The task in this entry is to find the pressure at which the minimum optical phonon frequency of GeO2 (rutile) comes to 230.59 cm⁻¹, with a tolerance of 0.60 cm⁻¹. I use rigid-ion Morse in LAMMPS. Only the settings 0, 3, 6, 9 and 12 GPa are open to calculation.

The run at 6 GPa comes first and gives 224.57 cm⁻¹. The value is below the target. A single run does not tell me the direction, so I try 3 GPa next and get 221.27 cm⁻¹.

The linear estimate through the last two points is 11.5 GPa. Taking the nearest available setting, 12 GPa, I obtain 230.78 cm⁻¹. This is within the tolerance, so I stop here.